For Sr3PbO (Pm-3m), the share of Sr replaced by Ca is sought at which the density comes to 5.8 g/cm³ within 0.1 g/cm³. The runs use PBEsol in VASP. Calculations are available only at the following settings: 0, 33.3, 66.7 and 100 %.

The run at 66.7 % comes first and gives 5.5 g/cm³.

The value is too low. With only one run the direction is unknown, so a second run follows at 33.3 %, giving 5.7 g/cm³.

The target of 5.8 g/cm³ is thus met within the tolerance, and the search stops here.